# Finding the share of Al replaced by Ga that gives AlAs (rock salt) a chosen bulk modulus

The target is a bulk modulus of 79.9 GPa for AlAs (rock salt), within 0.3 GPa, and the variable to adjust is the share of Al replaced by Ga. Each run was a calculation with PBE in VASP. For this part of the report, the only settings that could be modelled were 0, 25, 50, 75 and 100 %.

I started at 50 %, which gives 77.3 GPa.

This is too low, and one run does not show which way to go, so a second run was made at 25 %. It gives 79.3 GPa.

The last step went the right way but not far enough, so the next run was further on, at 0 %. It gives 80.8 GPa.

None of the available settings met the tolerance. The target, 79.9 GPa, lies between the results for 0 % and 25 %, two neighbouring settings, and 25 % comes closest with 79.3 GPa. Drawing a straight line between the two results gives an estimate of about 15 % for the target.